# Tuning the mean nearest-neighbour distance of MgO (rock salt) by share of Mg replaced by Zn

For MgO (rock salt), the share of Mg replaced by Zn is sought at which the mean nearest-neighbour distance equals 2.111 Å to within 0.001 Å. The runs are done with rigid-ion Morse in LAMMPS 22 Jul 2025. The available settings are limited to 0, 25, 50 and 75 %.

Starting at 50 % gives a value of 2.102 Å. The value is below the target. To find the direction, a second run is made at 75 %, giving 2.093 Å.

By a straight line through the two latest values, the target lies at about 25 %. At 25 %, the nearest setting, the result is 2.111 Å. This lies within the tolerance of the target, so the search ends.